### Screening films that contain mercury by ionisation energy

The task is to find which of 10 films that contain mercury has an ionisation energy of 5.87 eV, within 0.03 eV. We calculate the ionisation energy for one candidate at a time with PBE in Quantum ESPRESSO 7.5. From earlier calculations we already know the band gap of every candidate. The values are collected here:

```
candidate         crystal structure    film  band gap (eV)
HgCdSe2(11-20)                 P3m1   8.8 Å          1.055
CdHgS2(100)                  Pmn2_1   6.3 Å          1.583
Zn2CdHgS4(11-20)               P3m1   8.0 Å          1.648
HgWTeO6(100)                P-42_1m  10.6 Å          2.389
Hg5Te3Se2(100)                   C2  20.5 Å          0.157
Cd4HgS5(100)                  I-4m2   8.4 Å          1.327
HgSe(110)               zinc blende  11.1 Å          0.288
HgGeAsN(11-20)                 P3m1   7.7 Å          0.937
Zn4HgTeSe4(100)                Imm2   6.3 Å          1.216
HgTe(110)               zinc blende  11.8 Å          0.333
```

For films that contain mercury, earlier results suggest that the band gap and the ionisation energy rise together: a larger band gap mostly means a higher ionisation energy. The choice of candidate follows this rule.

The first candidate is Zn2CdHgS4(11-20), and its ionisation energy comes out as 5.99 eV. We are above the target. The next crystal, CdHgS2(100), has a smaller band gap (1.583 eV) and gives 5.92 eV. Too high. We pick Cd4HgS5(100), whose band gap is smaller at 1.327 eV, and obtain 5.88 eV. This crystal meets the target of 5.87 eV within the tolerance, so we stop after three runs.